# Searching among crystals of space group Amm2 for a crystal with a chosen band gap

Calculations at the PBE+D3(BJ) level in CP2K are used here to find, one by one, which of 11 crystals of space group Amm2 has a band gap of 2.8 eV, within 0.1 eV. Before these calculations, all structures were relaxed with PBEsol. Known values of mean atomic mass for the candidates are collected below.

| candidate | mean atomic mass (u) |
|---|---|
| BaNaCa5LiN2 | 39.6 |
| Ba2NaCa4LiN2 | 49.3 |
| Al11Ga | 30.5 |
| MgCd3O4 | 53.2 |
| Li4TeSeO8 | 25.9 |
| NaLiB2F8 | 17.0 |
| Mg3CdH6F2 | 19.1 |
| MgZnO2 | 30.4 |
| Ba5NaCaLiN2 | 78.5 |
| NaLi2S3 | 22.2 |
| Na2LiS3 | 24.8 |

For crystals of space group Amm2, earlier results indicate that band gap mostly falls where mean atomic mass is higher. The search uses this to pick candidates. For the first candidate, BaNaCa5LiN2, the band gap comes out at 0.0 eV. Since the result is too low, Mg3CdH6F2 is chosen next for its lower mean atomic mass of 19.1 u, and it gives 2.8 eV. Here the result is within the tolerance around the target 2.8 eV, so this is the crystal sought.